We search among 11 crystals of four elements for one with a longitudinal speed of sound of 4.2 km/s within 0.1 km/s, computing one candidate at a time with optB88-vdW in SIESTA.

The following table gives the mean nearest-neighbour distance of the candidates, as obtained in earlier calculations.

| candidate | structure | mean nearest-neighbour distance (Å) |
|---|---|---|
| Mg2InAgSe4 | I-42m | 2.61 |
| Cs2AgBiBr6 | Fm-3m | 3.07 |
| NbAlPb2O6 | Fm-3m | 2.12 |
| Cs2InAgBr6 | Fm-3m | 2.99 |
| Cd3HgSeS3 | P3m1 | 2.59 |
| Cd2SnPbP4 | I-4 | 2.60 |
| Mg4SiSnO8 | F-43m | 1.90 |
| VCu3SeS3 | R3m | 2.28 |
| GaBAsP | R3m | 2.13 |
| Li2PbAsN | P4/mmm | 2.34 |
| Pb2SeSO6 | Pm | 1.87 |

Among crystals of four elements, a larger mean nearest-neighbour distance has mostly gone together with a lower longitudinal speed of sound in earlier results, and the search makes use of this.

For Mg2InAgSe4, the first candidate, we obtain a longitudinal speed of sound of 3.9 km/s. The result lies below the target. We move to a smaller mean nearest-neighbour distance and choose Cd3HgSeS3 (2.59 Å), which yields 3.7 km/s. Against the rule of thumb, Cd3HgSeS3 takes us further from the target, so the mean nearest-neighbour distance alone does not decide. The search goes on. Since the result is too low, we go to a smaller mean nearest-neighbour distance: Li2PbAsN, at 2.34 Å, gives 3.9 km/s. A linear estimate from the last two results places the target near a mean nearest-neighbour distance of 1.96 Å. We take Mg4SiSnO8, the closest remaining candidate at 1.90 Å, and obtain 7.9 km/s. The last two results define a line that meets the target at a mean nearest-neighbour distance of roughly 2.31 Å. We choose VCu3SeS3, with 2.28 Å, and get 4.2 km/s. The value meets the target of 4.2 km/s within the tolerance, so this crystal is the one we want.